Using GPAW 26.7.0 with PBEsol, I searched for the pressure at which the lattice parameter b of ZrTiGe2 (Pmmn) comes to 7.379 Å, within 0.004 Å. For this check, the available settings are 0, 3, 6 and 9 GPa, so the answer has to come from one of those.

The first calculation, at 0 GPa, gives 7.466 Å. Pressure usually shortens the lattice parameters. Given that the value is too high, 6 GPa is the sensible next setting, and it gives 7.406 Å. The last two runs, joined by a straight line, hit the target at roughly 8.7 GPa. 9 GPa is the nearest setting I can use, and it gives 7.380 Å. That meets the target of 7.379 Å within the tolerance. The search is finished.

The table below lists every run so far, oldest first.

| pressure (GPa) | b (Å) |
|---|---|
| 0 | 7.466 |
| 6 | 7.406 |
| 9 | 7.380 |